The question here is which of 13 crystals of 5 elements has an effective electron mass of 0.37 mₑ, within 0.03 mₑ. We calculate the effective electron mass one candidate at a time, with PBEsol in VASP 6.6.1. The table below lists the minimum direct gap of each candidate, taken from earlier calculations.

```json
[
  {"candidate": "Ba2Ca2BiSbS", "structure": "I4mm", "minimum direct gap (eV)": 0.4},
  {"candidate": "BaZnCO3F2", "structure": "P6_3/m", "minimum direct gap (eV)": 5.0},
  {"candidate": "Hf4Ti2SiGeO16", "structure": "P-4m2", "minimum direct gap (eV)": 3.9},
  {"candidate": "BaZrSnPbO6", "structure": "Pmmm", "minimum direct gap (eV)": 3.2},
  {"candidate": "MgHfZnSnO6", "structure": "R3", "minimum direct gap (eV)": 3.2},
  {"candidate": "CdAg2HgAs2S6", "structure": "P1", "minimum direct gap (eV)": 1.3},
  {"candidate": "KLaHfTiO6", "structure": "F-43m", "minimum direct gap (eV)": 2.4},
  {"candidate": "BaSrHfSnO6", "structure": "P4/mmm", "minimum direct gap (eV)": 2.2},
  {"candidate": "BaCaZrHfO6", "structure": "I-4", "minimum direct gap (eV)": 3.9},
  {"candidate": "HfSi2Ge4SnO16", "structure": "Cm", "minimum direct gap (eV)": 2.1},
  {"candidate": "CdAg2SiSe2S2", "structure": "C2", "minimum direct gap (eV)": 0.7},
  {"candidate": "BaSrHfTiO6", "structure": "P4_2/mmc", "minimum direct gap (eV)": 2.4},
  {"candidate": "CsPTeH2O3", "structure": "Cm", "minimum direct gap (eV)": 2.7}
]
```

For crystals of 5 elements, earlier calculations suggest that minimum direct gap and effective electron mass tend to rise together. The choice of the next candidate follows this trend. Our first calculation is for Hf4Ti2SiGeO16, with a result of 1.73 mₑ. We need to come down, so we try Ba2Ca2BiSbS, whose minimum direct gap of 0.4 eV is smaller. The calculation gives 0.16 mₑ. The last two results, joined by a straight line, point to a minimum direct gap near 0.9 eV. Running CdAg2SiSe2S2, whose minimum direct gap of 0.7 eV is the nearest among those left, gives 0.12 mₑ. For CdAg2SiSe2S2, the value went the wrong way despite the rule of thumb. The minimum direct gap does not tell the whole story. Since we fell short, the next choice is HfSi2Ge4SnO16, with a larger minimum direct gap of 2.1 eV. Its result is 0.31 mₑ. We need to go up, so we try BaSrHfSnO6, whose minimum direct gap of 2.2 eV is larger. The calculation gives 0.36 mₑ. This crystal meets the target within the tolerance. The search took five runs in total.